**Finding the biaxial strain in the (0001) plane that gives ScGaCu2O4 (P312) the wanted volume per atom**

Here we search for the biaxial strain in the (0001) plane that gives ScGaCu2O4 (P312) a volume per atom of 11.513 Å³, within 0.040 Å³. Each run is a calculation with PBEsol in VASP 6.6.1. The available settings are -1.5, 0, +1.5 and +3 %, and runs can only be done at these values.

We start at 0 % and get 11.793 Å³.

Our result is too high, so we need to move the setting. We know that stretching a crystal usually gives it more volume. That points us to −1.5 %, which gives 11.530 Å³. We have hit the target of 11.513 Å³ closely enough, so no more runs are needed. In total the search took two runs.